Which of 12 crystals of space group Pm has a formation energy of −0.660 eV/atom, within 0.030 eV/atom? The formation energy is calculated for one candidate at a time with PBEsol in CP2K 2026.2. Previous calculations supply the following values of volume per atom:

\begin{tabular}{lr}
\hline
candidate & volume per atom (Å³) \\
\hline
Pt4SiSn3 & 18.84 \\
Pt4SiPb3 & 20.67 \\
Si4Ge3Sn & 23.34 \\
Pt4SiGe3 & 16.15 \\
HfTi3Si2Ge2 & 15.93 \\
TaVO5 & 12.42 \\
TiPt3Si4 & 15.16 \\
Ga4PN3 & 13.46 \\
CoPdPt2Si4 & 13.99 \\
TiMoCN & 9.85 \\
HfTa3Si2Ge2 & 16.27 \\
CoNi2IrSi4 & 12.50 \\
\hline
\end{tabular}

Among crystals of space group Pm, a larger volume per atom has mostly gone with a higher formation energy in earlier results, and the search uses this. The calculation for Pt4SiGe3, the first candidate, gives −0.534 eV/atom. The result is above the target. We turn to TiPt3Si4, whose volume per atom is smaller at 15.16 Å³, and obtain −0.678 eV/atom. With a value this close to the target of −0.660 eV/atom, this crystal is the answer, found after two runs.